Aim: among 13 yttrium-doped crystals, find one with a change in volume per atom of 1.59 %, within 0.10 %. Candidates are calculated one by one with MACE-MPA-0 in MACE. Each candidate's distance to the site's neighbours, taken from earlier calculations:

```
candidate  crystal structure                     defect  mean distance to neighbours (Å)
La3Ag4Sn4               Immm  Y-doped, cell of 33 atoms                           3.2840
SrSiO3      cubic perovskite  Y-doped, cell of 40 atoms                           2.5457
LuPO4               I4_1/amd  Y-doped, cell of 36 atoms                           2.3452
ZrTaC2                  R-3m  Y-doped, cell of 28 atoms                           2.4017
Hf3TiO8                P-43m  Y-doped, cell of 48 atoms                           2.1494
ScSbO4                  Cmmm  Y-doped, cell of 24 atoms                           2.2310
Sc6TeO12                 R-3  Y-doped, cell of 38 atoms                           2.2718
Sr2ZnN2               I4/mmm  Y-doped, cell of 25 atoms                           2.4542
HfNb3C4                 R-3m  Y-doped, cell of 32 atoms                           2.3800
CaH2                    Pnma  Y-doped, cell of 24 atoms                           2.2954
BaTiO3                  P4mm  Y-doped, cell of 40 atoms                           2.8037
CaSc2SnO6                 R3  Y-doped, cell of 40 atoms                           2.2743
ScTaO4                  P2/c  Y-doped, cell of 24 atoms                           2.2606
```

Since a larger distance to the site's neighbours has mostly meant a smaller change in volume per atom for yttrium-doped crystals in earlier results, the next candidate is picked by its distance to the site's neighbours.

The search starts with Y-doped ScTaO4, which gives 2.57 %.

The result is too high. Next comes Y-doped Sr2ZnN2, whose distance to the site's neighbours is larger (2.4542 Å). It gives −2.54 %.

The linear estimate from the last two results is a distance to the site's neighbours of about 2.2977 Å. The closest remaining candidate is Y-doped CaH2, at 2.2954 Å: −0.62 %.

Since the result falls short of the target, the next candidate is chosen with a smaller distance to the site's neighbours. This is Y-doped Sc6TeO12, with a distance to the site's neighbours of 2.2718 Å, and its calculation yields 1.65 %.

With this result the search has found its crystal, after four runs.